The task is to find the strain along [0001] under uniaxial stress at which Ba3MgNb2O9 (P-3m1) has a density of 6.298 g/cm³, to within 0.009 g/cm³. Each run uses r2SCAN in VASP 6.6.1. Runs can only be done at -3.6, -2.4, -1.2 and 0 %. Nothing in between is available.

The first run, at 0 %, gives 6.192 g/cm³. The value so far is too low. Since stretching a crystal usually lowers its density, the next run moves to -1.2 %, which gives 6.235 g/cm³.

A straight line through the last two runs reaches the target at about -3.0 %. The nearest available setting is -2.4 %, which gives 6.278 g/cm³. The value moved toward the target without reaching it. Going further, to -3.6 %, gives 6.321 g/cm³. The search ends without a setting inside the tolerance. 6.298 g/cm³ falls between the results for -3.6 % and -2.4 %. Closest: -2.4 %, with 6.278 g/cm³. Interpolating linearly between the two gives roughly -3.0 %.